To find the strain along [0001] under uniaxial stress that brings the maximum zone-centre phonon frequency without LO shift of Al2SbAs (R3m) to 343.31 cm⁻¹ within 0.70 cm⁻¹, runs with MACE-MPA-0 in MACE 0.3.16 are made at several settings. Runs could be performed at -4.5, -3, -1.5 and 0 % and at no other settings.

To begin with, a run at −1.5 % gives 336.61 cm⁻¹.

Since the value is too low and a single run gives no direction, a second one follows at 0 %, yielding 331.51 cm⁻¹.

On a straight line through the two latest results, the target falls at about −3.5 %, and the run at −3 %, the nearest available setting, gives 340.94 cm⁻¹.

Continuing in the same direction to −4.5 % gives 344.60 cm⁻¹, since the last step did not go far enough.

Between −4.5 % and −3 %, which are neighbours among the available settings, the target of 343.31 cm⁻¹ is crossed, yet both results miss the tolerance. Of these, −4.5 % comes closest at 344.60 cm⁻¹. Linear interpolation places the target near −4.0 %.

For reference, the following table gathers every run described above in the sequence in which it was made.

```
strain (%)  max. phonon at Γ, no LO shift (cm⁻¹)
−1.5                                      336.61
0                                         331.51
−3                                        340.94
−4.5                                      344.60
```